The share of Se replaced by S at which Mg5TeSe4 (I4/m) reaches a target lattice parameter c

We ask at which share of Se replaced by S the lattice parameter c of Mg5TeSe4 (I4/m) reaches 5.4209 Å, within 0.0090 Å. We answer this with PBEsol calculations in VASP. Calculations are available only at 0, 25, 50, 75 and 100 %.

The initial setting is 100 %. It yields 5.3785 Å. A value that is too low results from the first, extreme setting. Only the settings on one side stay in play. 50 % follows and gives 5.4713 Å. We draw a straight line through the last two results. It reaches the target at about 77 %. At 75 %, the nearest option, we obtain 5.4262 Å. The target, 5.4209 Å, is thus met within the tolerance. In total the search took three runs.